Among 13 crystals of space group R-3m, we look for a minimum direct gap of 0.446 eV within 0.060 eV, running LDA (VWN) calculations in FLEUR MaX-R8.1 for one candidate at a time. Before these calculations, r2SCAN+D3(BJ) relaxes all crystal structures. Each candidate comes with a known mean atomic mass, listed below.

| candidate | mean atomic mass (u) |
|---|---|
| La2GeBr2 | 102.05 |
| Bi2TeSe2 | 140.70 |
| La2GeCl2 | 84.27 |
| Tl2O | 141.59 |
| AlTe | 77.29 |
| Bi2Te3 | 160.15 |
| ZrS2 | 51.78 |
| SnS2 | 60.94 |
| HfS2 | 80.87 |
| GaS | 50.89 |
| Bi2S3 | 102.83 |
| CdBr2 | 90.74 |
| In2S3 | 65.16 |

Earlier results for crystals of space group R-3m show that those with a higher mean atomic mass mostly have a smaller minimum direct gap, and this guides the choice. Our first calculation, for ZrS2, yields a minimum direct gap of 1.377 eV. The result is too high, so we move to a crystal with a higher mean atomic mass: La2GeBr2, with 102.05 u. It gives 0.411 eV. With this result the crystal matches 0.446 eV, and the search stops after two runs.